We determine the share of Mg replaced by Cd at which the band gap of MgZnSeS (P3m1) reaches 1.5 eV to within 0.1 eV, using PBE+D3(BJ)+U calculations performed with VASP. The set of settings at which runs were possible comprises 0, 33.3, 66.7 and 100 % and no others.

A first calculation is made at 66.7 %, giving 1.1 eV. The first value is below the target, and a single point cannot show the trend. A run at 33.3 % therefore follows, giving 1.5 eV. This falls within the tolerance, and the search is accordingly concluded.